The task is to find, among 12 crystals of the CdI2 type, a crystal with a Fermi velocity of 7.389 ×10⁵ m/s, give or take 0.200 ×10⁵ m/s. We compute the candidates one by one with r2SCAN in the unnamed plane-wave code. Earlier calculations give the mean nearest-neighbour distance of each candidate. They are listed below.

```
candidate  mean nearest-neighbour distance (Å)
Ti2N                                     2.089
Nb2B                                     2.259
V2B                                      2.098
LiAu2                                    2.685
Ta2B                                     2.247
Al2Co                                    2.453
RhRu2                                    2.636
Nb2W                                     2.810
PtRu2                                    2.615
Ta2Si                                    2.545
IrRu2                                    2.654
TaW2                                     2.766
```

For crystals of the CdI2 type, those with a larger mean nearest-neighbour distance mostly have a higher Fermi velocity. We use this to choose the next candidate.

The search begins with Ta2B. The result is 4.124 ×10⁵ m/s.

The value is below the target. We move to a larger mean nearest-neighbour distance and try Ta2Si (2.545 Å), which gives 4.942 ×10⁵ m/s.

Since the result is too low, the next candidate has a larger mean nearest-neighbour distance: TaW2, at 2.766 Å, giving 7.386 ×10⁵ m/s.

This is the crystal we wanted. We stop here.